Goal: among 13 crystals of space group Cm, find one with a maximum zone-centre phonon frequency without LO shift of 851.86 cm⁻¹ within 20.00 cm⁻¹. The maximum zone-centre phonon frequency without LO shift is computed with GFN1-xTB in tblite for one candidate after another. The table below lists the bulk modulus of each candidate from earlier calculations.

```
candidate	bulk modulus (GPa)
In5AsP3N	62
GaB3P2N2	158
Al6GaAs6N	66
Al3Ga2As2P3	66
Al8AsP7	69
Si5PbC6	186
Si5Ge3Sn2	78
Al2Ga4As5P	58
Al5As4P	68
Al5In3P8	69
B4PN3	287
Al5AsP3N	71
B6AsP5	161
```

For crystals of space group Cm, earlier results link a higher bulk modulus to a higher maximum zone-centre phonon frequency without LO shift in most cases. That guided which candidate I took.

For B4PN3, the first candidate, I get 1052.59 cm⁻¹.

Since the result is above the target, I picked a crystal with a lower bulk modulus: Si5PbC6, at 186 GPa. It gives 853.54 cm⁻¹.

That matches the target of 851.86 cm⁻¹, and the search ends after two runs.